# Selection among crystals that contain germanium by effective electron mass

The task is to find, among 11 crystals that contain germanium, one with an effective electron mass of 0.25 mₑ ± 0.04 mₑ. The candidates are calculated one after another with LAK in VASP. The structures were not relaxed with the method used here but were obtained earlier with r2SCAN. Values of band gap, known from earlier calculations, are as follows for each candidate.

```
candidate            band gap (eV)
ZrSi2GeO8 (Pm)               2.232
Cs2GeSnBr6 (P4/mmm)          0.326
Zr2GeO6 (P-3m1)              2.858
GeSnTeSe (R3m)               0.626
Cd4Si3GeN8 (P1)              2.122
GeP2H5CI3 (Amm2)             1.328
TiGe2O6 (C2)                 4.901
ZrGeO4 (P-4m2)               1.907
SiGe3O8 (P2/m)               3.479
SiGeSn2O8 (R3m)              3.329
SiGeO4 (P312)                4.945
```

The choice is guided by a trend seen in earlier results for crystals that contain germanium: where the band gap is larger, the effective electron mass is mostly larger.

1. We start with GeP2H5CI3, which gives 0.41 mₑ.
2. The value is too high. Moving to a smaller band gap, we calculate GeSnTeSe, whose band gap is 0.626 eV, and obtain 0.22 mₑ.

This matches the target of 0.25 mₑ within the tolerance. The crystal sought has been found.